Question: which of 13 crystals of space group C2/m has a net spin moment per atom of 1.8 μB, within 0.1 μB? The net spin moment per atom is calculated with PBE in the unnamed code, one candidate at a time. Earlier calculations give the following values of the mean nearest-neighbour distance for the candidates.

| candidate | mean nearest-neighbour distance (Å) |
|---|---|
| Ni3Pt2 | 2.57 |
| Sr2HfRuO6 | 2.12 |
| TiNbV2O8 | 1.96 |
| CoCu | 2.45 |
| Nb4CrN5 | 2.13 |
| Fe4Ni | 2.47 |
| NaCrO2 | 2.11 |
| KCrO2 | 2.20 |
| MnCo | 2.44 |
| LiCrO2 | 2.03 |
| VO2 | 1.81 |
| Mn5Al2Ga3 | 2.63 |
| Fe6Co4NiPt | 2.47 |

The selection uses a trend seen in earlier results for crystals of space group C2/m: a larger mean nearest-neighbour distance mostly comes with a larger net spin moment per atom. The first candidate is Fe4Ni. Its net spin moment per atom comes out as 2.1 μB. Since the result exceeds the target, the search turns to MnCo, whose mean nearest-neighbour distance is smaller, at 2.44 Å. Its result is 1.8 μB. This is within the tolerance of the target, so this crystal is the one sought.